At what biaxial strain in the (001) plane does the in-plane stress of HfMoO5 (Pm) reach -7.26 GPa, to within 0.70 GPa? We answer this with PBE calculations in the unnamed plane-wave code. Calculations are available only at -3, -1.5, +1.5 and +3 %, so the answer has to be one of these settings.

The first run, at -1.5 %, gives -3.53 GPa.

With the value too high, the relevant fact is that more stretching needs more tensile stress. Accordingly the next run uses -3 %, giving -6.88 GPa. The result is therefore acceptable and no further runs are needed.